I search for the biaxial strain in the (0001) plane that gives Pd4SiGe (P-6) a mean nearest-neighbour distance of 2.4757 Å, within 0.0006 Å. The runs use PBEsol in VASP. Keep in mind that the setup allows -1.5, -1, -0.5 and 0 % and nothing else.

My first run is at 0 %. It gives 2.4782 Å. The value so far is too high. Since stretching a crystal usually moves its atoms apart, I move to -1 %, which gives 2.4715 Å. The linear estimate from the last two runs puts the target at about -0.37 %. At -0.5 %, the closest setting I can use, the value is 2.4755 Å. This meets the target 2.4757 Å within the tolerance, so no further runs are needed.